## Finding the strain along [1-100] under uniaxial stress that gives TiHgO3 (R-3c) the wanted volume per atom

The goal is a volume per atom of 11.40 Å³ for TiHgO3 (R-3c), with a tolerance of 0.01 Å³, and the setting we vary is the strain along [1-100] under uniaxial stress. Each run is a PBEsol calculation in VASP. The set of possible runs is limited to -2, -1, 0, +1 and +2 %.

The first run, at 0 %, gives 11.37 Å³.

The current value is too low. It is known that stretching a crystal usually gives it more volume. Following that, the next setting is +1 %, with a result of 11.40 Å³. Since this is within the tolerance of the target value, there is no need for another run.